Target band gap among films with (11-20) faces

Which of 11 films with (11-20) faces has a band gap of 0.734 eV, to within 0.100 eV? Calculations with r2SCAN in GPAW 26.7.0, one candidate at a time, answer this. We already have the mean nearest-neighbour distances of all the candidates from earlier work:

| candidate | crystal structure | film | mean nearest-neighbour distance (Å) |
|---|---|---|---|
| MgCdSeS(11-20) | P3m1 | 6.3 Å | 2.456 |
| HfSiC2(11-20) | P3m1 | 10.1 Å | 1.912 |
| CsLiS(11-20) | P6_3/mmc | 4.3 Å | 2.607 |
| MgPbTeSe(11-20) | R3m | 8.5 Å | 2.694 |
| InP(11-20) | wurtzite | 6.3 Å | 2.525 |
| Si3C(11-20) | P3m1 | 6.7 Å | 1.970 |
| InN(11-20) | wurtzite | 7.1 Å | 2.098 |
| MoB2(11-20) | P6/mmm | 6.0 Å | 1.931 |
| AlB2(11-20) | P6/mmm | 7.5 Å | 1.903 |
| Cs2O(11-20) | R-3m | 6.2 Å | 2.655 |
| MgSe(11-20) | wurtzite | 6.3 Å | 2.517 |

Earlier results for films with (11-20) faces show that those with a larger mean nearest-neighbour distance mostly have a larger band gap, which guides the choice.

The search begins with Si3C(11-20), giving 0.370 eV.

The result is too low. Choosing a larger mean nearest-neighbour distance, we take MgCdSeS(11-20), whose mean nearest-neighbour distance is 2.456 Å, and get 2.879 eV.

The linear estimate from the last two results is a mean nearest-neighbour distance of about 2.041 Å. The closest remaining candidate is InN(11-20), at 2.098 Å, which gives 0.692 eV.

This crystal is the one sought, which ends the search after three runs.